## The share of Ba replaced by Sr needed for a target formation energy in BaCl2 (P-62m)

The question for this entry: at which share of Ba replaced by Sr does the formation energy of BaCl2 (P-62m) reach -2.6329 eV/atom, within 0.0040 eV/atom? We answer it with PBEsol calculations in Quantum ESPRESSO. Runs are possible only at 0, 33.3, 66.7 and 100 %.

The first run, at 66.7 %, gives -2.5859 eV/atom. We are above the target and do not yet know which way to move. So the next run is at 0 %, which gives -2.6335 eV/atom. That is close enough to -2.6329 eV/atom to count, so the search ends after two runs.